Which of 12 films with (110) faces has an electron affinity of 3.95 eV, within 0.10 eV? To find out, the electron affinity is calculated with PBEsol in GPAW 26.7.0, one candidate at a time. For every candidate, the band gap is known from previous calculations, as the following table shows.

| candidate | crystal structure | film | band gap (eV) |
|---|---|---|---|
| Rb2Na3I5(110) | – | 11 Å, Rb at the surface | 3.23 |
| HgTe(110) | zinc blende | 9.2 Å | 0.65 |
| MgZnHF3(110) | Cmcm | 4.5 Å | 5.92 |
| ZrO2(110) | I4_1/amd | 4.2 Å | 2.71 |
| C(110) | diamond | 15.1 Å, H-capped | 2.02 |
| ZrCoBi(110) | half-Heusler | 8.7 Å | 0.21 |
| GaInTl2Se4(110) | P2/m | 6.8 Å | 1.24 |
| Ga2GeTe(110) | I-42d | 4.2 Å | 1.11 |
| Cs2SiF6(110) | Fm-3m | 9.4 Å | 6.51 |
| ZnS(110) | zinc blende | 17.1 Å | 2.26 |
| Ag3IBr2(110) | I4/mmm | 11.6 Å | 0.90 |
| LuNbO4(110) | I4_1/amd | 10.1 Å | 3.71 |

Among films with (110) faces, the band gap and the electron affinity tend to move in opposite directions in earlier results, so a larger band gap points to a smaller electron affinity. This helps decide where to look.

1. The search starts with Rb2Na3I5(110), which gives 1.19 eV.
2. Being too low, the result points towards a smaller band gap, so ZrCoBi(110) is tried next. Its band gap is 0.21 eV, and it yields 3.88 eV.

The result sits close enough to the target to settle the matter, and the search ends with this crystal after two runs.